Search over biaxial strain in the (001) plane for Cd4Te3Se (P-43m): the mean nearest-neighbour distance should come to 2.753 Å within 0.001 Å. Calculations: r2SCAN, VASP 6.6.1. The available settings are -1.6, -0.8, 0, +0.8 and +1.6 %, and no runs can be made at other values.

Run 1 at 0 % yields 2.746 Å. The value so far is too low. Since stretching a crystal usually moves its atoms apart, the next setting is +0.8 %, which gives 2.750 Å. A straight line through the last two runs reaches the target at about +1.40 %. Nearest available setting: +1.6 %, giving 2.755 Å. The target of 2.753 Å falls between the results of two adjacent settings, +0.8 % and +1.6 %. Both miss the tolerance, so the search stops without a match. The best available is +1.6 % at 2.755 Å. A linear estimate places the target at about +1.28 %.

All runs described above are listed below in the order in which they were made.

```
strain (%)  mean nearest-neighbour distance (Å)
0                                         2.746
0.8                                       2.750
1.6                                       2.755
```